The question addressed here is at which biaxial strain in the (001) plane the band gap of MnBr2 (R-3m) reaches 1.79 eV, within 0.01 eV, and calculations with CP2K at the LDA level are used to answer it. Structural relaxation preceded the calculations and was performed with r2SCAN+rVV10. Calculations are available only at -0.8, 0, +0.8 and +1.6 %, so the answer has to be drawn from these settings.

The first run, at 0 %, gives 1.83 eV. Being too high, the value calls for a second run to find the direction, and at +1.6 % this yields 1.90 eV. Linear estimation from the two most recent results places the target near -0.91 %. The closest setting on offer is -0.8 %, where the result is 1.79 eV. This lies within the tolerance, and the search ended there.